Among 10 crystals that contain titanium, one with a density of 9.118 g/cm³ is sought. The tolerance is 0.200 g/cm³. Calculations use PBE in VASP and cover one candidate per run.

The table lists the known mean atomic mass of each candidate.

| candidate | structure | mean atomic mass (u) |
|---|---|---|
| TiPdPt2 | P4mm | 136 |
| ZrTi2Pb3O9 | P4/mmm | 64 |
| TiTaV2O8 | Pm | 38 |
| Ti2Ta2NbC5 | R3m | 61 |
| NaTi4BiO8 | R3m | 39 |
| HfTi3Si2Ge2 | Fmmm | 65 |
| TiNb2Mo5 | Cm | 89 |
| HfTi3VN5 | Cm | 44 |
| Ti3Mo3SiGe2 | P-62m | 67 |
| TiTa2Nb2Ru5 | P4/mmm | 110 |

Guide for the search: earlier results for crystals that contain titanium. In these, the density is mostly higher where the mean atomic mass is higher. The search starts with HfTi3VN5. The calculated density is 7.412 g/cm³. Too low. The next pick is ZrTi2Pb3O9, whose mean atomic mass is higher, at 64 u. It gives 7.939 g/cm³. A linear estimate from the last two results gives a mean atomic mass of about 109 u. The closest remaining candidate is TiTa2Nb2Ru5, with 110 u. Its result is 11.621 g/cm³. The last two results define a straight line. It reaches the target near a mean atomic mass of 79 u. TiNb2Mo5 is the nearest candidate left, at 89 u. It gives 9.082 g/cm³. This is the crystal looked for. The search concludes.